Sifting through crystals of space group R3 that contain sulfur for a given density

The search here runs through 17 crystals of space group R3 that contain sulfur, looking for a density of 3.5 g/cm³ within 0.1 g/cm³. Each candidate is calculated in turn with PBEsol, using VASP 6.6.1.

The mean atomic mass of every candidate is already known and is listed below.

| candidate | mean atomic mass (u) |
|---|---|
| ZnCd5Se4S2 | 84.0 |
| Na2TaNbS6 | 51.2 |
| Sc2GaInS6 | 46.7 |
| Cd3SeS2 | 80.1 |
| Zn3Se2S | 64.4 |
| Li2CrGeS6 | 33.1 |
| Co4Se3S5 | 52.7 |
| NbV2MoS6 | 48.3 |
| Mg3Al2S6 | 29.0 |
| Ag6AsPS6 | 67.5 |
| Zr3TeSe3S2 | 78.0 |
| Al2GaInS6 | 43.1 |
| ScAl2InS6 | 40.6 |
| Hg3SeS2 | 124.1 |
| Zn3Al2S6 | 40.2 |
| Al2Cu3S6 | 39.7 |
| Zn3SeS2 | 56.5 |

A useful pattern holds for crystals of space group R3 that contain sulfur in earlier results: a higher mean atomic mass mostly comes with a higher density. The search starts with Al2GaInS6, which gives 3.9 g/cm³. Too high, then. Next is Li2CrGeS6, whose mean atomic mass of 33.1 u is lower, and it yields 3.1 g/cm³. A linear estimate aims at a mean atomic mass of about 38.1 u, and Al2Cu3S6, at 39.7 u, is the nearest candidate remaining. It gives 3.5 g/cm³. That matches the target of 3.5 g/cm³, so this crystal is the one sought.